Using PET-OMat-S in UPET 0.3.1, we look for the biaxial strain in the (100) plane that brings the strain normal to the plane of W3MoO12 (I4mm) to 0.16 %, within 0.03 %. Calculations are available at -1.5, -0.75, +0.75 and +1.5 % and at no other settings.

A first calculation at -1.5 % yields 0.31 %. At this point the value is too high. It is known that a crystal that is stretched in a plane usually gets thinner across it, so the search moves to +0.75 %. The result there is -0.14 %. From the last two runs, a linear estimate gives about -0.75 %. The run at -0.75 %, the nearest setting available, yields 0.15 %. With this result close enough to 0.16 %, the search ends after three runs.